For 14 crystals that contain magnesium, the question is which one reaches a volume per atom of 13.83 Å³ within 0.60 Å³. One candidate after another is calculated with PBEsol, using VASP 6.6.1. For all candidates, the mean atomic mass is known already, as listed here.

```
candidate         structure  mean atomic mass (u)
MgAgSn         half-Heusler                  83.6
MgHg3Te4                 Cm                 142.1
Mg2SnSe3               Immm                  67.4
Mg3SbP                 P3m1                  45.1
Mg2CdO3              P6_3mc                  34.8
MgZnHgSe3              P3m1                  87.9
MgGeO2               P2_1/m                  32.2
Mg3Cu2Ag3              C222                  65.5
Mg2Co3Pd3C2           P-4m2                  56.9
Mg5ZnHg2Se4S4          Imm2                  64.5
Mg3Pd2                P-3m1                  57.2
Mg4CdCoO6             P-3m1                  30.4
Mg2TiMnO6            P4/mmm                  24.7
Mg2NiH4                Cmmm                  15.9
```

For crystals that contain magnesium, earlier results indicate that the volume per atom is mostly larger where the mean atomic mass is higher. This trend guides the choice.

Calculation begins with MgAgSn, which gives 22.27 Å³.

Because the last result is too high, Mg3SbP is chosen next for its lower mean atomic mass, 45.1 u. It yields 22.47 Å³.

Against expectation from the mean atomic mass, the value for Mg3SbP lies further from the target. Other factors evidently play a part, and the search continues. Because the last result is too high, Mg2NiH4 is chosen next for its lower mean atomic mass, 15.9 u. It yields 8.98 Å³.

A linear estimate puts the target at a mean atomic mass of about 26.4 u. Of the remaining crystals, Mg2TiMnO6 is nearest, at 24.7 u, and it yields 10.43 Å³.

The last two results, on a straight line, point to a mean atomic mass near 45.3 u. Among the candidates not yet calculated, Mg2CdO3 (34.8 u) lies nearest and gives 13.29 Å³.

This crystal is therefore the one sought, and the search ends.